Calculations with PET-MAD-S 1.6 in UPET are used to find at which pressure the volume per atom of Hf2Nb2VC5 (R3m) comes to 11.204 Å³, within 0.010 Å³. The available settings are 0, 1.5, 3 and 4.5 GPa. No other settings can be run.

We start at 0 GPa. The result is 11.267 Å³.

So far the value is too high. We know that pressure lowers the volume per atom. The search therefore moves to 1.5 GPa and obtains 11.199 Å³.

The target is met within the tolerance, and the search is complete.

For exactly 11.204 Å³, interpolation between runs gives a setting of about 1.39 GPa.